**Selection of a crystal by Young's modulus from crystals that contain sulfur**

Among 12 crystals that contain sulfur, one with a Young's modulus of 43 GPa, within 2 GPa, was sought. Candidates were calculated one after another with PET-OMat-S+D3(BJ) in UPET 0.3.1. For reference, the candidates' formation energies from earlier calculations were as follows.

```
candidate          formation energy (eV/atom)
Bi2SeS2 (Pm)                            -0.43
Na3SbS3 (R3c)                           -1.00
ZrHf2TiS8 (P2/m)                        -1.61
ZrHfSe3S (Cm)                           -1.43
Cd4Te3S (Pmm2)                          -0.42
CdZnS2 (P3m1)                           -0.75
Mg4Te2SeS (P-42m)                       -1.06
Sc4CdAs4S (R3m)                         -0.78
In4TeSe2S (Pm)                          -0.45
Zr3HfSi4S4 (I4mm)                       -1.38
HfPtS4 (P3m1)                           -1.08
ZnAgPS4 (I-4)                           -0.44
```

Earlier results for crystals that contain sulfur showed that those with a higher formation energy mostly had a lower Young's modulus. This trend guided the choice of candidates. The search began with ZrHf2TiS8, which gave 73 GPa. The result lay above the target. The next candidate, Zr3HfSi4S4, had a higher formation energy (-1.38 eV/atom) and gave 244 GPa. The result for Zr3HfSi4S4 moved away from the target, against the rule of thumb, so the formation energy was not all that counted. The search continued. Since the value exceeded the target, Bi2SeS2 was chosen for its higher formation energy of -0.43 eV/atom. Its result was 43 GPa. It matched 43 GPa within the tolerance, which identified it as the crystal looked for. The search took three runs.